We want to find the biaxial strain in the (001) plane at which MgS (rock salt) has a lattice thermal conductivity at 300 K of 10.6 W/(m K), give or take 0.7 W/(m K). The runs use PET-OMAD-S in UPET. The set of settings that can be run is fixed to -3, -1.5, 0, +1.5 and +3 %.

The first run, at 0 %, gives 17.4 W/(m K).

Too high so far. A second run at +3 % will show which direction to take, and it gives 10.2 W/(m K). This meets the target within the tolerance. The search took two runs in total.